## Adjusting the strain along [0001] under uniaxial stress to set the volume per atom of Cd2SiGeO6 (R3)

We look for the strain along [0001] under uniaxial stress that brings the volume per atom of Cd2SiGeO6 (R3) to 11.439 Å³, with a tolerance of 0.009 Å³. The calculations use PET-OMat-S as implemented in UPET. Runs can be carried out at 0, +0.8, +1.6 and +2.4 % but not in between or beyond these settings.

At 0 %, the starting point, the result is 11.325 Å³. So far the value is too low. Since stretching a crystal usually gives it more volume, the next run moves to the side that this points to, with +0.8 %, and gives 11.379 Å³. A straight line through the last two runs reaches the target at about +1.69 %. The nearest available setting is +1.6 %, which gives 11.437 Å³. With the result inside the tolerance around the target of 11.439 Å³, the search is complete.